Screening crystals of space group R-3m for a given elastic constant C33

I went looking among 9 crystals of space group R-3m for one with an elastic constant C33 of 343.5 GPa (tolerance 10.0 GPa), running MACE with MACE-MPA-0 on one candidate after another. The table below lists the mean nearest-neighbour distance of each candidate, which I took from earlier calculations.

| candidate | mean nearest-neighbour distance (Å) |
|---|---|
| Al2Au3Pd3 | 2.6619 |
| Co2Au3 | 2.7001 |
| ScAlN2 | 2.1267 |
| Nb2NiRuSi2 | 2.4708 |
| Mg5Hg2O7 | 2.1753 |
| CaZrSb2 | 3.0028 |
| Li4HgP2 | 2.5120 |
| Ni3Ag2 | 2.5507 |
| Hf2BC | 2.3514 |

Earlier results for crystals of space group R-3m show that those with a larger mean nearest-neighbour distance mostly have a lower elastic constant C33, so I used that to guide my choice.

First up was ScAlN2, at 469.8 GPa. The result exceeded the target, and a candidate with a larger mean nearest-neighbour distance was chosen, Hf2BC at 2.3514 Å. This gave 348.8 GPa. That makes this the crystal I was after, matching 343.5 GPa closely enough.